The question here is at which share of Ti replaced by Zr the volume per atom of TiB2 (P6/mmm) reaches 9.9 Å³, within 0.1 Å³. We answer it with PBEsol calculations in VASP 6.6.1. For this question the available settings are 0, 33.3, 66.7 and 100 %. Intermediate values cannot be run.

At 33.3 %, the first calculation gives 9.0 Å³. The result lies below the target, but a single run says nothing about the direction. A second run at 66.7 % gives 9.6 Å³.

Still short of the target, though the direction is right. A run at 100 % gives 10.1 Å³. Neither 66.7 % nor 100 % gives a result within the tolerance, although the target of 9.9 Å³ lies between them and they are adjacent among the available settings. The closer of the two is 100 %, with 10.1 Å³. Drawing a straight line between their results gives an estimate of about 87 % for the target.